Finding a crystal with a target density among crystals that contain silver

Candidate by candidate, PBE calculations in the unnamed plane-wave code test 10 crystals that contain silver for a density within 0.2 g/cm³ of 14.6 g/cm³.

The following table gives the known mean atomic mass of each candidate.

```
candidate,mean atomic mass (u)
MgScTlAg (F-43m),95.38
AgNbO3 (Fd-3m),49.75
CsLuAg8Sb4 (C2/m),118.42
Ag3Sb (Cu3Au type),111.34
NiAgW2 (Pmmm),133.56
LaAgPbTeO6 (F-43m),67.76
Li2MgZnAg4 (R-3m),66.88
Na2LiAgO2 (C2/c),32.13
LiTi2Ag (P4mm),52.64
Ca2LiAg3 (P-3m1),68.45
```

Earlier results for crystals that contain silver show that those with a higher mean atomic mass mostly have a higher density as well. This trend guides the choice of candidates.

First up is Ca2LiAg3, yielding 4.8 g/cm³. To raise the value, we try NiAgW2, with a mean atomic mass of 133.56 u, which is higher. It returns 14.7 g/cm³. The result meets the target of 14.6 g/cm³, so this crystal is the answer.